# Matching a wanted density with one of the crystals of space group R3

Suppose we need a density of 4.873 g/cm³, within 0.200 g/cm³, and have 12 crystals of space group R3 to choose from. Using PET-OMAD-S in UPET 0.3.1, we calculate the density of one candidate after another. Each candidate's mean atomic mass is already available:

```
candidate      mean atomic mass (u)
Zr3Si3N8                         34
Li2NbSbO6                        32
ZrSi5C6                          25
Hg6TeSe5                        144
Cd6TeSe5                        100
Al2GaInO6                        33
Ta3V3GaGe                       105
Ba2SrAl3Ge3H3                    55
ScBN2                            21
Ga7Sb3P4                         70
Zn6TeSe5                         76
Pd4TeSe7                         92
```

In earlier results for crystals of space group R3, the density mostly rises with the mean atomic mass, so a higher mean atomic mass points to a higher density. This guides our choice. Candidate one is Pd4TeSe7, and its density is 7.675 g/cm³. Since the value is too high, the next candidate has a lower mean atomic mass: Ba2SrAl3Ge3H3 with 55 u, giving 4.572 g/cm³. A straight line through the last two results puts the target at a mean atomic mass of about 59 u. Of the crystals left, Ga7Sb3P4 (70 u) comes nearest, and it gives 4.989 g/cm³. That is close enough to the target of 4.873 g/cm³, so this crystal is the answer.